Tuning the density of MnGeO3 (R-3) by pressure

For MnGeO3 (R-3), we look for the pressure that brings the density to 5.509 g/cm³, allowing a tolerance of 0.030 g/cm³. Each run is a calculation with SevenNet-l3i5 in SevenNet. The calculations are limited to a fixed set of settings, namely 0, 5, 10, 15 and 20 GPa, and no values in between are available.

We begin at 0 GPa and obtain 5.342 g/cm³.

The value so far is too low. Since pressure raises the density, the next setting should lie on the side this indicates, and so we take 5 GPa, which gives 5.495 g/cm³.

That meets the tolerance, and we can stop after two runs.